Among 11 crystals that contain sulfur, we look for a density of 5.579 g/cm³, within 0.200 g/cm³. Calculations with PBEsol in VASP test the candidates one after another.

Each candidate comes with a known mean atomic mass:

```
candidate	structure	mean atomic mass (u)
Cr2SeS	P3m1	53.8
CdCuS2	R3m	60.0
Hg2TeS	I-42d	140.2
HgSnTeS	R3m	119.7
Be3CdSe2S2	R3m	45.2
Cd6TeSe4S	Cm	95.8
Mg2TeS	P-4m2	52.1
CaYCu3S4	P-43m	49.8
CdAu2PbTeS3	Cm	117.2
Mg4TeSe2S	I-42m	51.9
BaC2S2N2	C2/c	36.2
```

Among crystals that contain sulfur, a higher mean atomic mass mostly goes with a higher density. Earlier results show this. We use it to pick the next candidate.

1. The first candidate is HgSnTeS. Its density comes out at 5.974 g/cm³.
2. Above target, so the search turns to a lower mean atomic mass. CdAu2PbTeS3 has 117.2 u and gives 7.348 g/cm³.
3. CdAu2PbTeS3 did not follow the trend. Its result lies further from the target. Clearly mean atomic mass is only part of the picture. The search goes on. Since the result is above the target, we pick Cd6TeSe4S with its lower mean atomic mass of 95.8 u. That gives 5.572 g/cm³.

That is close enough to 5.579 g/cm³. The search ends after three runs.